The lattice parameter c of Lu2S3 (R-3c) is to be brought to 18.03 Å (tolerance 0.20 Å) by varying the share of S replaced by O. Each run uses PBEsol in the unnamed code. Available settings for the runs: 0, 16.7, 83.3 and 100 %. No other values can be run.

The first calculation, at 83.3 %, yields 15.52 Å.

Below target. To find the direction, a second run at 0 %: 18.00 Å.

That meets the target 18.03 Å within tolerance. Search stopped after two runs.